The search is for a crystal among 15 zinc-doped crystals whose substitution energy is 0.9 eV, within 0.2 eV. Candidates are calculated one at a time with SevenNet-0 in SevenNet.

The change in volume per atom of every candidate is known from previous calculations and is collected in the following table.

| candidate | crystal structure | defect | change in volume (%) |
|---|---|---|---|
| Fe9Co7 | Pm-3m | Zn-doped, cell of 32 atoms | 1.00 |
| Al2O3 | R3m | Zn-doped, cell of 35 atoms | 1.81 |
| GaAlN2 | Pmc2_1 | Zn-doped, cell of 32 atoms | 1.32 |
| AlGa2Sb3 | I-4m2 | Zn-doped, −1% biaxial strain in the (001) plane, cell of 30 atoms | -0.19 |
| Al3Ga2 | C2/m | Zn-doped, cell of 30 atoms | -0.37 |
| Ga4InSb5 | Cm | Zn-doped, cell of 30 atoms | -0.53 |
| FeNi3 | Cu3Au type | Zn-doped, cell of 32 atoms | 0.18 |
| ErYCu2 | Heusler | Zn-doped, cell of 32 atoms | 0.63 |
| NiPtSiGe | Pm | Zn-doped, cell of 32 atoms | 0.27 |
| AlP | zinc blende | Zn-doped, cell of 54 atoms | 0.17 |
| Al2GaInN4 | P-42m | Zn-doped, cell of 32 atoms | 0.60 |
| Al2GaCo2 | P3m1 | Zn-doped, cell of 30 atoms | 0.25 |
| Cd2HgTe3 | Pm | Zn-doped, cell of 24 atoms | -1.73 |
| Sc2MnSe4 | I4_1/amd | Zn-doped, cell of 28 atoms | -0.39 |
| TaNbAl2O8 | Cm | Zn-doped, cell of 36 atoms | 2.40 |

Previous results for zinc-doped crystals show change in volume per atom and substitution energy rising mostly together, those with a larger change in volume per atom having a higher substitution energy. This guides the selection.

1. Zn-doped AlGa2Sb3 is taken first, with a result of 0.0 eV.
2. Since the value is too low, Zn-doped NiPtSiGe is chosen next for its larger change in volume per atom of 0.27 %. It yields 1.4 eV.
3. A straight line through the last two results suggests a change in volume per atom near 0.11 %. Zn-doped AlP, at 0.17 %, is the nearest remaining candidate and yields 0.8 eV.

This crystal is therefore the one sought, and the search ends.